## Finding the share of Al replaced by In that gives YAl3 (Cu3Au type) a chosen mean nearest-neighbour distance

The aim is to find the share of Al replaced by In giving YAl3 (Cu3Au type) a mean nearest-neighbour distance of 3.103 Å, accurate to 0.030 Å. Each run is an r2SCAN calculation in the unnamed plane-wave code. Only the settings 0, 16.7, 66.7, 83.3 and 100 % are available for runs.

The first run, at 16.7 %, gives 3.042 Å.
That is too low, and a single run does not show which way to go, so a second run is made at 0 %. It gives 3.002 Å.
The last step went the wrong way, so the next run is at 66.7 %, on the other side. It gives 3.168 Å.
None of the available settings is within the tolerance. The target, 3.103 Å, falls between the results for 16.7 % and 66.7 %, and these two are neighbours. Of the two, 16.7 % is closer, with 3.042 Å. Drawing a straight line between the two results gives about 41 % for the target.

Here is the full list of runs from this section, in the order they were run.

| share replaced (%) | mean nearest-neighbour distance (Å) |
|---|---|
| 16.7 | 3.042 |
| 0 | 3.002 |
| 66.7 | 3.168 |